# Finding a crystal with a given minimum direct gap among crystals of space group Pm

The goal is a minimum direct gap of 1.4 eV, within 0.1 eV. The candidates are 12 crystals of space group Pm. We compute them one by one using r2SCAN+D3(BJ) in VASP. We start from what earlier calculations give us. That is the volume per atom of every candidate, listed below.

```
candidate    volume per atom (Å³)
In8Te3Se3S2                31.161
GaIn3Se4                   28.186
W2Mo2Se7S                  20.186
Bi3SbTe6                   34.476
GeSnSe3S                   23.703
Ag2C2SN2O                  16.356
Sb4Se3S3                   26.043
BiSbTe2Se                  32.090
GaIn3S4                    25.026
GeSnSe2S2                  22.912
ZnCd2SnO4                  14.664
GaIn3Te4                   34.447
```

We can lean on earlier results for crystals of space group Pm. In those, the minimum direct gap is mostly smaller where the volume per atom is larger. So we pick candidates with that in mind. The first candidate is BiSbTe2Se. Its minimum direct gap comes out at 0.4 eV. Below target. We go to W2Mo2Se7S, with its smaller volume per atom of 20.186 Å³, and get 1.4 eV. This meets 1.4 eV within the tolerance. So the search has found its crystal.